**The pressure at which Co2NiPtSi4 (Pm) reaches a chosen mean nearest-neighbour distance**

This section determines the pressure for which Co2NiPtSi4 (Pm) attains a mean nearest-neighbour distance of 2.2983 Å, to within 0.0010 Å, using PET-OMat-S calculations in UPET 0.3.1. Runs can be carried out only at 0, 1.5, 3, 4.5 and 6 GPa, so the answer has to be found among these settings.

At 0 GPa, the first run gives a value of 2.3087 Å. Pressure usually brings the atoms closer together, as is known from physics. With the current value too high, this fixes the side on which the next setting lies, and 3 GPa was therefore run. Its result was 2.2978 Å.

The value now agrees with the target of 2.2983 Å within the tolerance, and the search is complete after two runs. By interpolation between the calculated results, exactly 2.2983 Å would correspond to a setting of about 2.86 GPa.